Problem: at which pressure does the volume per atom of MgZrTiO5 (Cmc2_1) reach 11.785 Å³, within 0.030 Å³? I answer this with PBEsol calculations in the unnamed plane-wave code. I can only carry out calculations at 0, 2, 4 and 8 GPa and at no other setting.

At 0 GPa I obtain 12.328 Å³.
With the value too high, I use the fact that pressure lowers the volume per atom and pick 4 GPa next. This gives 12.031 Å³.
A straight line through the last two runs reaches the target at about 7.3 GPa. The nearest available setting is 8 GPa, which gives 11.765 Å³.
That is close enough to the target of 11.785 Å³, and I stop.